Using VASP with PBEsol, we search for the biaxial strain in the (001) plane giving TiMnGa2 (Cmmm) a density of 7.000 g/cm³, within 0.008 g/cm³. Only the settings 0, +0.75, +1.5 and +2.25 % are available for runs.

First, at 0 %: 7.162 g/cm³.

So far the result is too high. Given that stretching a crystal usually lowers its density, +1.5 % is the natural next step, and it gives 7.052 g/cm³.

Next, a linear estimate: about +2.21 %. The nearest available setting is +2.25 %, and it gives 7.000 g/cm³.

This lies within the tolerance of the target, so the search ends after three runs.